Determination of the thickness of a hydrogen-capped film with (110) faces at which SnC (zinc blende) reaches a target ionisation energy

The question is at which thickness of a hydrogen-capped film with (110) faces the ionisation energy of SnC (zinc blende) equals 4.487 eV, to within 0.030 eV. It is answered by PBEsol calculations carried out in SIESTA 5.4.2. Prior to these calculations, all structures were relaxed with r2SCAN. Runs are available only at the following settings: 3.6, 5.3, 7.1 and 8.9 Å.

At 5.3 Å, the calculated value is 4.664 eV. Since the value exceeds the target and a single point gives no slope, a run at 7.1 Å follows. Result: 4.543 eV.

Moving further in the same direction, to 8.9 Å, gives 4.473 eV. This value lies within the tolerance around the target of 4.487 eV, so the search stops here.